This entry records a search for the shear strain between [100] and [001] at which BaSrZr2O6 (P4/mmm) has a band gap of 3.21 eV, to within 0.01 eV. All runs use optB86b-vdW in VASP. All calculations start from geometries relaxed with r2SCAN. No settings other than 0, +1.8, +3.6 and +5.4 % could be computed in this series.

Starting at 0 %, the calculation yielded 3.28 eV.

Because the first run was made at the extreme setting and its result was too high, the search can proceed in one direction only. The run at +1.8 % followed and gave 3.21 eV.

The result agrees with the target of 3.21 eV within the tolerance, so no further runs are needed. The search took two runs.